### Search among films with (010) faces that contain phosphorus for a wanted surface energy

Calculations with PET-MAD-S 1.6+D3(BJ) in UPET were run one candidate at a time to find which of 11 films with (010) faces that contain phosphorus had a surface energy of 0.568 J/m², within 0.020 J/m².

Earlier calculations had given the mean nearest-neighbour distance for every candidate. The values were as follows.

```
candidate	crystal structure	film	mean nearest-neighbour distance (Å)
Sr3P4(010)	Fdd2	8.6 Å	2.5805
CoP2(010)	P2_1/c	5.5 Å	2.1570
ZnSnAsP(010)	Cc	8.1 Å	2.4089
In3AsP2(010)	Imm2	19.2 Å	2.5477
AlGa3P2N2(010)	Cm	7.0 Å	1.9877
AlIn2As2P(010)	Cm	4.1 Å	2.4139
Ga3AsP2(010)	Imm2	5.8 Å	2.3527
Al2In2As3P(010)	Cm	10.3 Å	2.4421
In3Sb2P(010)	Imm2	13.4 Å	2.6401
Al5SbAs3P(010)	Imm2	6.1 Å	2.4297
Al2GaAs2P(010)	Cm	4.0 Å	2.3359
```

Among films with (010) faces that contain phosphorus, earlier results indicated that the surface energy was mostly lower where the mean nearest-neighbour distance was larger. The search was guided by this. The calculation for the first candidate, CoP2(010), gave 1.976 J/m². That was too high, so a crystal with a larger mean nearest-neighbour distance came next: Sr3P4(010), whose mean nearest-neighbour distance was 2.5805 Å. It gave 0.728 J/m². The last two results, joined by a straight line, suggested a mean nearest-neighbour distance of about 2.6348 Å. The next run was therefore for In3Sb2P(010), at 2.6401 Å, and gave 0.563 J/m². The search ended with In3Sb2P(010), whose result of 0.563 J/m² met the target. It had taken three runs.